The minimum optical phonon frequency of PbF2 (fluorite) as a function of shear strain between [110] and [001]

The task is to find the shear strain between [110] and [001] that brings the minimum optical phonon frequency of PbF2 (fluorite) to 90.33 cm⁻¹ within 0.60 cm⁻¹. To this end, calculations were performed with PBE in the unnamed code. Only the settings 0, +1.5, +3 and +4.5 % are open to calculation in the present work.

The initial run was made at 0 % and produced 94.27 cm⁻¹.

The first run used the setting at one end of the range, and its value came out too high. That leaves only the settings on one side, so +1.5 % is tried next. It gives 90.41 cm⁻¹. The result is within the tolerance, so no further runs are required.